### Finding the biaxial strain in the (001) plane at which Ga2TeSe (Ima2) reaches a given mean nearest-neighbour distance

At which biaxial strain in the (001) plane does the mean nearest-neighbour distance of Ga2TeSe (Ima2) come to 2.667 Å, to within 0.002 Å? We answer this question with HSE06 calculations in VASP. Calculations are available only at the following settings: -1.5, 0, +1.5 and +3 %.

Starting at +3 %, we obtain 2.706 Å. Because stretching a crystal usually moves its atoms apart, a result that is too high tells us on which side of the current setting to look. The next run uses 0 % and yields 2.684 Å. Drawing a straight line through the two most recent points, we expect the target at roughly -2.3 %. The closest setting we can use is -1.5 %. It gives 2.667 Å. This lies within the tolerance of the target, and the search ends here after three runs.